For InBO3 (R-3c), the density should come to 5.585 g/cm³, within 0.010 g/cm³. Calculations with PBEsol in VASP 6.6.1 determine the biaxial strain in the (10-10) plane needed. Calculations are available only at the following settings: -4.5, -3, -1.5 and 0 %.

Starting at 0 %, the run gives 5.484 g/cm³.

So far the result is too low. It is known that stretching a crystal usually lowers its density. The search therefore continues with −3 % and obtains 5.678 g/cm³.

From the last two runs, a linear estimate gives about −1.6 %. The closest available setting, −1.5 %, yields 5.580 g/cm³.

This lies within the tolerance of the target, so the search ends after three runs.